Among 14 crystals of space group C2, one was sought with a volume per atom of 23.482 Å³, within 0.600 Å³. The PET-OMat-S calculations, run in UPET 0.3.1, took one candidate at a time. Before the search, the mean atomic mass was on hand for all candidates:

```
candidate    mean atomic mass (u)
Al2Cu2Te3S                     74
Ga2Cu2Te3S                     85
GaAlAs2                        62
Zn4Te2SeS                      78
Ga4Co6GeSn3                    76
In2Cu2Te3S                     96
Ta3Nb3C5N                      75
Au4N3Cl3                       94
Al2GaIn5S8                     60
Al3GaFe2                       44
Si5SnC6                        28
ZrTiN2                         42
Zn5Te2S3                       68
Al3Mo3Si2Ge                    55
```

For crystals of space group C2, earlier results suggested that a higher mean atomic mass usually meant a larger volume per atom, so the search followed that lead.

The first candidate was Al2Cu2Te3S, with a volume per atom of 25.341 Å³.

With the result too high, the next pick was Zn5Te2S3, whose mean atomic mass was lower at 68 u. It gave 23.587 Å³.

That was close enough to 23.482 Å³, so this crystal was the one the search had been looking for. It took two runs.